Setting the strain along [111] under uniaxial stress to match a wanted minimum direct gap for BeSe (zinc blende)

Goal of this workflow: a minimum direct gap of 4.161 eV (within 0.010 eV) for BeSe (zinc blende), reached by adjusting the strain along [111] under uniaxial stress. Each run is a PBE+D3(BJ) calculation in GPAW 26.7.0. Structure relaxation was done in an earlier step, using PBEsol. You can choose from -3.6, -2.4, -1.2 and 0 %. Other settings cannot be run.

We start at 0 % and get 4.378 eV. With the first run at the end of the range already too high, every remaining candidate lies on one side. The workflow picks -2.4 % and obtains 4.268 eV. Still short of the target after a step in the right direction. At -3.6 %, further along, the value is 4.166 eV. Since the value is within the tolerance, the workflow stops at this point.